We want a crystal with an effective electron mass of 0.530 mₑ, within 0.020 mₑ, from a list of 11 crystals that contain calcium. Method: mBJ, program: VASP 6.6.1, one candidate per run. The structures used here were relaxed with PBEsol first. From earlier calculations we already know the band gap for every candidate. Here they are:

| candidate | structure | band gap (eV) |
|---|---|---|
| Ca4Te3Se | Pm-3m | 2.15 |
| Rb3Ca2Cl7 | I4/mmm | 6.73 |
| Na2CaSe2 | Ibam | 4.10 |
| CaZrAl2O6 | P4/mmm | 2.57 |
| Ca12As3PN4 | Pm | 1.70 |
| Na3Ca2Cl7 | I4/mmm | 6.44 |
| CaMgSnO4 | I4mm | 4.11 |
| SrCaTi2O6 | Amm2 | 3.06 |
| CaMgZn4As4 | P2/m | 0.78 |
| CaC2 | I4/mmm | 2.59 |
| CaSb2O6 | P-31m | 4.65 |

In earlier results for crystals that contain calcium, those with a larger band gap mostly showed a larger effective electron mass. So we lean on the band gap when choosing. The first run is Ca4Te3Se, giving 0.400 mₑ. That falls short. Trying a larger band gap with SrCaTi2O6 (3.06 eV) gives 0.845 mₑ. From a straight line through the last two results, we'd want a band gap near 2.42 eV. CaZrAl2O6 comes nearest (2.57 eV) and gives 0.800 mₑ. Stopping the search for now, with the target of 0.530 mₑ not reached. Based on the rule behind the search and the results in hand, the crystal would need a band gap in the range 2.15 eV to 2.57 eV, and none of the remaining candidates is in that range. The closest value came from Ca4Te3Se: 0.400 mₑ.